A target band gap among crystals of three elements

Out of 13 crystals of three elements, one with a band gap of 3.9 eV is sought, within 0.2 eV. Each candidate is calculated in turn with mBJ in VASP. Relaxation of the structures was done earlier, using PBE.

The mean atomic mass of every candidate is known beforehand:

```
candidate  structure  mean atomic mass (u)
HgZnTe2        P-4m2                 130.3
In2AsP           R3m                  83.9
CdSn2S3        P-3m1                  74.3
MgZn3O4       Pmc2_1                  35.6
MgZn5O6         P3m1                  37.3
MgSnO2            Pm                  43.8
GaAlN2        Pmn2_1                  31.2
GaInTe2         I222                 109.9
CsSrCl3         Cmcm                  65.4
AlGaBi2        P-4m2                 128.7
ZnTeO4          Pnma                  42.8
Ti3AlN         Pm-3m                  36.9
ScHO2           Pnma                  19.5
```

The search relies on a trend seen in earlier results for crystals of three elements. Those with a higher mean atomic mass mostly have a smaller band gap. The search starts with MgZn5O6, which gives 2.8 eV. That is too low, so the next candidate has a lower mean atomic mass: ScHO2, with 19.5 u. It gives 5.8 eV. A straight line through the last two results reaches the target at a mean atomic mass near 30.8 u. Next is GaAlN2, closest at 31.2 u, which gives 3.8 eV. The result meets the target value 3.9 eV. This crystal is the one sought, found after three runs.